**Band gap of TiMnO3 (R3c) as a function of biaxial strain in the (0001) plane**

The task is to find the biaxial strain in the (0001) plane at which the band gap of TiMnO3 (R3c) reaches 0.63 eV, within 0.01 eV. PBEsol calculations in VASP 6.6.1 provide the answer. We can run calculations only at -2.25, -1.5, -0.75 and 0 %.

We start at 0 % and obtain 0.83 eV.

The search opens at the extreme end of the range, and the result there is too high. That leaves settings on one side only. We run -0.75 % next and obtain 0.77 eV.

From the last two runs, a linear estimate gives about -2.50 %. The closest setting is -2.25 %, and it gives 0.63 eV.

That result meets the tolerance, and the search ends after three runs.